# Searching over the biaxial strain in the (110) plane for a target volume per atom in FeNi3 (Cu3Au type)

We wish to determine the biaxial strain in the (110) plane that brings the volume per atom of FeNi3 (Cu3Au type) to 10.62 Å³, to within 0.02 Å³. The calculations are made in LAMMPS with EAM. It should be kept in mind that runs are possible at 0, +0.8, +1.6 and +2.4 % and at no other settings.

Our starting point is 0 %, which gives 10.37 Å³. The current value is too low. From physics we expect the following: stretching a crystal usually gives it more volume. Following this, we continue with +1.6 % and obtain 10.62 Å³. This is within the tolerance of the target, so the search ends here after two runs.